Selecting from crystals with the rock-salt structure that contain nitrogen by bulk modulus

The target is a bulk modulus of 250 GPa within 5 GPa. Candidates are 8 crystals with the rock-salt structure that contain nitrogen, calculated successively with PW91 in VASP 6.6.1. Each candidate's mean nearest-neighbour distance, taken from earlier calculations, is listed in the table.

```json
[
  {"candidate": "NbN", "mean nearest-neighbour distance (Å)": 2.229},
  {"candidate": "AlN", "mean nearest-neighbour distance (Å)": 2.034},
  {"candidate": "VN", "mean nearest-neighbour distance (Å)": 2.063},
  {"candidate": "ScN", "mean nearest-neighbour distance (Å)": 2.258},
  {"candidate": "HfN", "mean nearest-neighbour distance (Å)": 2.269},
  {"candidate": "TaN", "mean nearest-neighbour distance (Å)": 2.213},
  {"candidate": "ZrN", "mean nearest-neighbour distance (Å)": 2.299},
  {"candidate": "InN", "mean nearest-neighbour distance (Å)": 2.354}
]
```

Earlier results for crystals with the rock-salt structure that contain nitrogen show that a larger mean nearest-neighbour distance mostly goes with a lower bulk modulus, which guides the choice.

1. The first candidate, NbN, gives 309 GPa.
2. The value is too high. InN, with a larger mean nearest-neighbour distance (2.354 Å), gives 161 GPa.
3. The linear estimate is a mean nearest-neighbour distance of about 2.279 Å. HfN, whose mean nearest-neighbour distance is 2.269 Å, comes nearest and gives 273 GPa.
4. Joining the last two results by a straight line gives a mean nearest-neighbour distance of about 2.286 Å for the target. ZrN, with 2.299 Å, is nearest and gives 251 GPa.

This crystal meets the target of 250 GPa, ending the search after four runs.